Which of 11 crystals with the Heusler structure that contain palladium has a density of 6.251 g/cm³, within 0.200 g/cm³? The density is calculated with PBE in SIESTA, one candidate at a time.

The mean atomic mass is already known for every candidate:

```
candidate	mean atomic mass (u)
MgZn2Pd	65.37
Ag2PdSn	110.22
CuAgPd2	96.06
LiCuPd2	70.83
LiPd2As	73.68
Li2CdPd	58.18
AgPd2Sn	109.86
LiZnPd2	71.29
LiAl2Pd	41.83
LiPd2Ge	73.10
Ni2PdSn	85.63
```

The choice draws on earlier results for crystals with the Heusler structure that contain palladium: there, a higher mean atomic mass usually comes with a higher density.

For LiCuPd2, the first candidate, the density comes out as 8.676 g/cm³. Too high, so the search moves to a lower mean atomic mass and takes LiAl2Pd (41.83 u), which yields 4.825 g/cm³. A straight line through the last two results puts the target at a mean atomic mass of about 52.57 u. Of the remaining candidates, Li2CdPd comes nearest, at 58.18 u, and gives 6.359 g/cm³. That matches the target of 6.251 g/cm³, so this is the crystal sought. The search ends after three runs.